Screening crystals of two elements for a target band gap

The aim is to find, among 13 crystals of two elements, a crystal whose band gap is 1.903 eV, to within 0.200 eV. Candidates are calculated one after the other using PBEsol+D3(BJ) in SIESTA 5.4.2. From earlier calculations, the candidates have the following values of volume per atom.

| candidate | structure | volume per atom (Å³) |
|---|---|---|
| Na2S | antifluorite | 21.958 |
| GeO2 | rutile | 9.556 |
| GaSb | zinc blende | 28.162 |
| SrF2 | fluorite | 15.473 |
| InTe | P6_3/mmc | 33.889 |
| BN | wurtzite | 5.861 |
| SiO2 | P6_222 | 13.628 |
| MgTe | NiAs type | 25.090 |
| P3N5 | Imm2 | 9.066 |
| MgSe | P6_3mc | 25.892 |
| BN | zinc blende | 5.854 |
| Al2O3 | R-3c | 8.503 |
| NaCl | rock salt | 20.944 |

The choice here is guided by earlier results for crystals of two elements, where a larger volume per atom has mostly come with a smaller band gap. Starting with SrF2, the calculation gives 7.094 eV. That is above the target. Next comes InTe, with a larger volume per atom of 33.889 Å³, and it gives 0.174 eV. A linear estimate based on the last two results gives a volume per atom of about 29.288 Å³. Since GaSb is nearest among those left, at 28.162 Å³, it is calculated next and gives 0.214 eV. Since the result is below the target, a crystal with a smaller volume per atom comes next. NaCl, at 20.944 Å³, gives 5.314 eV. From a straight line through the last two points, the target corresponds to a volume per atom of roughly 25.772 Å³. Among the remaining crystals, MgSe with 25.892 Å³ comes closest. It gives 2.760 eV. After five runs, the search ends without a match. The results so far and the rule that guided the search point to a volume per atom between 25.892 Å³ and 28.162 Å³, but none of the untried candidates falls in that range. The closest result was that of MgSe, at 2.760 eV.